Looking for the pressure that gives Mg3Zn2O5 (I4/mmm) a mean nearest-neighbour distance of 2.1162 Å (within 0.0040 Å). Using PBE in ABINIT. Settings are limited to 0, 5, 10 and 20 GPa. Other values cannot be run.

Initial setting 0 GPa. Got 2.1259 Å. The result is too high. From physics, pressure usually brings the atoms closer together. So the search goes to 5 GPa. It gives 2.1042 Å. The search ends here. The results for 0 GPa and 5 GPa bracket 2.1162 Å, but both miss the tolerance. 0 GPa comes closest with 2.1259 Å. A line through the two results hits 2.1162 Å near 2.2 GPa.